### Selecting among crystals that contain antimony by effective hole mass

Using LDA in CP2K, we calculate the effective hole mass of 11 crystals that contain antimony one by one until a value of 1.27 mₑ, within 0.01 mₑ, is found.

Values of minimum direct gap for all candidates, known from earlier calculations, are collected in the table below.

```
candidate      structure  minimum direct gap (eV)
Al3Ga4Sb7            R3m                    0.466
AlBSbP              P3m1                    1.332
ScBi2SbTe6           R3m                    0.435
Al2SbAs           Pmn2_1                    0.927
Al2GaInSb4          Pmm2                    0.612
Al6SbAs5            P3m1                    0.934
AlSb            wurtzite                    1.055
ScBi2SbSe6           R3m                    0.349
B5Sb2P3              R3m                    1.588
ZrCoSb      half-Heusler                    1.758
ScBi2SbS6            R3m                    0.568
```

For crystals that contain antimony, earlier results indicate that the effective hole mass is mostly larger where the minimum direct gap is larger. This trend guides the search. AlBSbP is calculated first and gives an effective hole mass of 0.29 mₑ. To raise the result, we select ZrCoSb, with a larger minimum direct gap of 1.758 eV. Its value is 1.26 mₑ. This matches the target of 1.27 mₑ, so the search ends with this crystal.